We sought the pressure at which the mean nearest-neighbour distance of CoSbS (Pmn2_1) reaches 2.349 Å within 0.003 Å, using PET-OMat-S calculations in UPET 0.3.1. Calculations are available only at the following settings: 0, 2.5, 5 and 7.5 GPa.

At 0 GPa, the calculation gives 2.357 Å.

It is known that pressure usually brings the atoms closer together. As the value so far was too high, the search moved to 5 GPa, where the result was 2.325 Å.

Since the target falls between the values obtained at 0 GPa and 5 GPa, we chose 2.5 GPa, which lies between them. This yields 2.340 Å.

Although the target of 2.349 Å is bracketed by the results at the adjacent settings 0 GPa and 2.5 GPa, neither result lies within the tolerance. Of the two, 0 GPa comes closest, giving 2.357 Å. Interpolating linearly between them places the target near 1.2 GPa.

The following table gathers the runs described above, arranged in the order in which they were made.

```
pressure (GPa)  mean nearest-neighbour distance (Å)
0                                             2.357
5                                             2.325
2.5                                           2.340
```